### Data on Li4GeO4 (P-1): strain normal to the plane versus biaxial strain in the (001) plane

This section follows a search for the biaxial strain in the (001) plane that brings the strain normal to the plane of Li4GeO4 (P-1) to −0.66 %, with a tolerance of 0.10 %, based on PBEsol runs in VASP. Runs are available at -2, -1, +1 and +2 % and at no other settings, which means the setting in question can only be one of these.

The first run, at −2 %, gives 1.29 %. It is known that a crystal that is stretched in a plane usually gets thinner across it. With the current value too high, this pointed the search toward +1 %, and the run there gave −0.59 %. This satisfies the tolerance, and the search is complete.